Density of states near the Fermi level as a selection criterion for crystals of space group Pmmm that contain aluminium

Among 9 crystals of space group Pmmm that contain aluminium we look for a crystal whose density of states near the Fermi level is 0.62 states/eV per atom to within 0.02 states/eV per atom. Each candidate is calculated separately with PBE, using CP2K 2026.2.

Values of mean nearest-neighbour distance, known from earlier calculations, are as follows for each candidate.

<table>
<tr><th>candidate</th><th>mean nearest-neighbour distance (Å)</th></tr>
<tr><td>TaAlB4</td><td>1.9581</td></tr>
<tr><td>AlCuAg</td><td>2.6222</td></tr>
<tr><td>AlCoCu</td><td>2.4016</td></tr>
<tr><td>Nb3Al5</td><td>2.7705</td></tr>
<tr><td>Al4NiCu2Pt</td><td>2.5742</td></tr>
<tr><td>Al4NiCu2Ag</td><td>2.5857</td></tr>
<tr><td>NbAlB4</td><td>1.9622</td></tr>
<tr><td>AlNiCu</td><td>2.4161</td></tr>
<tr><td>TiTaAl2</td><td>2.8258</td></tr>
</table>

Among crystals of space group Pmmm that contain aluminium, earlier results show a common trend: the larger the mean nearest-neighbour distance, the higher the density of states near the Fermi level, in most cases. This trend directs the search.

We start with Nb3Al5, which gives 0.55 states/eV per atom.

The value is too low. Moving to a larger mean nearest-neighbour distance, we calculate TiTaAl2, whose mean nearest-neighbour distance is 2.8258 Å, and obtain 0.63 states/eV per atom.

This crystal is the one sought, and the search ends.